**Identifying a crystal with the required mean nearest-neighbour distance from among crystals that contain scandium**

This memo sets out a search among 8 crystals that contain scandium for a mean nearest-neighbour distance of 2.25 Å within 0.03 Å, calculating one candidate at a time with PBE+D3(BJ) in VASP. Each candidate's mean atomic mass is known in advance, as shown here.

```
candidate         mean atomic mass (u)
ScSbTeSe2 (P2/m)                  90.5
ScAlO3 (R3m)                      24.0
ScGaS3 (P3m1)                     42.2
Sc2In2Te3 (R-3m)                 100.3
ScSbTe3 (R3m)                    109.9
ScSb3Te6 (R3m)                   117.6
Sc2I3Br3 (R3)                     88.8
ScBP2 (P3m1)                      29.4
```

In crystals that contain scandium, earlier calculations show the mean nearest-neighbour distance tending to be larger when the mean atomic mass is higher. Candidates are chosen with this in mind.

ScGaS3 was calculated first and gives 2.35 Å. Since the value is too high, the search moves to a lower mean atomic mass and takes ScBP2 (29.4 u), which yields 2.25 Å. This crystal fits the target, and the search stops here.